Selecting from crystals of space group Pnnm by minimum direct gap

This entry identifies which of 8 crystals of space group Pnnm has a minimum direct gap of 1.33 eV, within 0.20 eV. It calculates the minimum direct gap for one candidate at a time with PBEsol in FLEUR MaX-R8.1. Before these calculations, a relaxation with r2SCAN fixed the crystal structures. Below, the table shows the mean atomic mass of each candidate, available beforehand.

```
candidate  mean atomic mass (u)
InS                        73.4
CaF2                       26.0
FeS2                       40.0
GaSe                       74.3
OsS2                       84.8
CaCl2                      37.0
InSe                       96.9
AlSe                       53.0
```

In earlier results for crystals of space group Pnnm, the minimum direct gap is mostly smaller when the mean atomic mass is higher. The candidates are chosen with this in mind. The first candidate is CaCl2. Its minimum direct gap is 5.35 eV. The result exceeds the target. The search moves to a higher mean atomic mass and takes OsS2 (84.8 u), which gives 0.79 eV. The last two results, joined by a straight line, point to a mean atomic mass of about 79.1 u. GaSe (74.3 u) lies nearest and gives 1.51 eV. With this match, the search concludes after three runs.